**Search over pressure for a target density of NiSi3P4 (I-42m)**

For NiSi3P4 (I-42m), the pressure was sought at which the density equalled 3.30 g/cm³ to within 0.01 g/cm³. The density was calculated with PBE using VASP 6.6.1. The calculations were restricted to 0, 2, 4 and 6 GPa, and no other settings were available.

Starting at 0 GPa, the calculation gave a value of 3.13 g/cm³. The current value was too low, and because pressure raises the density, the search turned to the side this implied. At 2 GPa the result was 3.19 g/cm³.

From a linear estimate based on the last two runs, the target was expected at about 5.7 GPa. The next run, at 6 GPa, gave 3.30 g/cm³. This value satisfied the tolerance set for the target, and the search finished after three runs in total.